We seek, among 11 films that contain arsenic, one whose surface energy is 0.71 J/m² within 0.03 J/m², calculating the surface energy of one candidate at a time with PBEsol in CP2K. Mean nearest-neighbour distance of the candidates, from earlier calculations:

```
candidate       crystal structure    film  mean nearest-neighbour distance (Å)
In6SbAs5(010)                  Cm   6.5 Å                                 2.67
CoNiAs2(001)                 Pnnm   5.4 Å                                 2.31
In3Sb2As(100)               I-4m2   4.5 Å                                 2.72
CoAgAs4(010)               P2_1/c  12.0 Å                                 2.34
AlIn2As2P(010)               Imm2   6.2 Å                                 2.53
NiAs(11-20)             NiAs type  11.0 Å                                 2.37
YScAs2(110)                P4/mmm  11.2 Å                                 2.76
AlAs(11-20)              wurtzite  10.1 Å                                 2.46
Hg2As3I(001)                 C2/c  12.5 Å                                 2.59
BaFe2As2(101)              I4/mmm   3.7 Å                                 2.54
YAsO4(110)               I4_1/amd   5.0 Å                                 1.82
```

The choice is guided by earlier results for films that contain arsenic, in which those with a larger mean nearest-neighbour distance mostly have a lower surface energy.

For In3Sb2As(100), the first candidate, the surface energy is 0.38 J/m².

The result falls short of the target. Next: AlAs(11-20), whose mean nearest-neighbour distance is smaller (2.46 Å). Result: 0.72 J/m².

This crystal is the one sought, and the search ends.